Screening crystals of space group P31m that contain nitrogen for a chosen mean nearest-neighbour distance

This part of the report searches 12 crystals of space group P31m that contain nitrogen for one with a mean nearest-neighbour distance of 1.889 Å, within 0.010 Å, and the mean nearest-neighbour distance of each candidate is calculated in turn with PET-OMat-S in UPET. Since the mean atomic mass is already available for every candidate, it is given in the following table.

```
candidate      mean atomic mass (u)
AlIn5N6                       57.09
ScAl3In2N6                    36.63
AlGa2B3N6                     23.57
Mg3SiGe2N6                    27.53
Al3GaB2N6                     21.36
Sc3Al3Ga5BN12                 30.97
B6As2PN3                      23.97
Y3AlIn2N6                     50.62
Ga3B2SbAs3N3                  51.61
Ga3InSb2N6                    54.30
Ta2WMo3C3N3                   75.97
Sc2AlIn3N6                    45.45
```

Since earlier results for crystals of space group P31m that contain nitrogen show that a higher mean atomic mass generally comes with a larger mean nearest-neighbour distance, this was used as a guide in the search. The first candidate is AlIn5N6, whose mean nearest-neighbour distance comes out as 2.063 Å. Since the result is too high, I chose a crystal with a lower mean atomic mass next, namely ScAl3In2N6 (36.63 u), and it gives 1.963 Å. A straight line through the last two results puts the target at a mean atomic mass of about 21.49 u. Of the remaining candidates, Al3GaB2N6 comes closest with 21.36 u, and it gives 1.715 Å. From a linear estimate based on the last two results, the target lies at a mean atomic mass of about 32.07 u. I therefore chose Sc3Al3Ga5BN12, the nearest remaining candidate with 30.97 u, which gives 1.888 Å. This is close enough to the target of 1.889 Å, so this crystal is the one that was sought, found after four runs.